## Setting the strain along [1-100] under uniaxial stress to reach a wanted density for Al3NiPt (P3m1)

Let us find the strain along [1-100] under uniaxial stress at which Al3NiPt (P3m1) reaches a density of 7.344 g/cm³, to within 0.005 g/cm³. We try settings one at a time, calculating each with VASP at the PBE level. The available settings are limited to -1.6, -0.8, 0, +0.8 and +1.6 %.

The first run, at +1.6 %, gives 7.288 g/cm³. The current value is too low, and stretching a crystal usually lowers its density. Both together point to +0.8 % as the next setting. Running it gives 7.315 g/cm³. A linear estimate from the last two runs puts the target at roughly -0.06 %. The nearest setting we can use is 0 %, which gives 7.342 g/cm³. The result falls within the tolerance, so the search is finished after three runs.